### Tuning the volume per atom of TaCo6Mo (P4/mmm) by pressure

Problem: for TaCo6Mo (P4/mmm), which pressure brings the volume per atom to 11.02 Å³ within 0.02 Å³? Each trial is a PBEsol calculation in VASP 6.6.1. Runs are possible only at 0, 2.5, 5, 7.5 and 10 GPa.

At 5 GPa, the first run gives 11.11 Å³.

With the value too high and given that pressure lowers the volume per atom, the search moves to 10 GPa. Result: 10.94 Å³.

The last two runs, joined by a straight line, meet the target at about 7.6 GPa. At 7.5 GPa, the nearest setting, the result is 11.03 Å³.

Close enough to 11.02 Å³, within the tolerance. Done.